Finding the share of Al replaced by Ga at which Al2AsP (R3m) reaches a target density

Calculations with PBE in the unnamed code are used to determine the share of Al replaced by Ga at which the density of Al2AsP (R3m) equals 4.391 g/cm³, within a tolerance of 0.080 g/cm³. Calculations can be carried out only at the following settings: 0, 25, 50, 75 and 100 %.

The run at 100 % serves as a starting point and gives 4.577 g/cm³. An initial value above the target, obtained at the limit of the range, left settings on only one side to try. Next was 50 %: 3.786 g/cm³. The target is bracketed by the runs at 50 % and 100 %. A run at 75 %, which lies between them, gives 4.182 g/cm³. The search ends without a setting that meets the tolerance. Between the neighbouring settings 75 % and 100 % the result passes the target of 4.391 g/cm³, yet both results lie outside the tolerance. The best available is 100 %, which gives 4.577 g/cm³, and a straight-line estimate puts the target at about 88 %.